This search looks for the biaxial strain in the (010) plane at which the volume per atom of Mg3B2O6 (Pnnm) equals 9.470 Å³, with a tolerance of 0.020 Å³. The calculations are done with PBEsol in VASP 6.6.1. Runs can be performed at -1.5, -0.75, 0, +0.75 and +1.5 % and at no other settings.

The search begins at 0 %, which gives 9.275 Å³.
So far the result is too low. It is known that stretching a crystal usually gives it more volume. The search therefore moves to +0.75 %, which gives 9.373 Å³.
A linear estimate from the last two results puts the target near +1.49 %. The closest setting available, +1.5 %, gives 9.475 Å³.
The target was 9.470 Å³. This result is within the tolerance, so no further run is needed.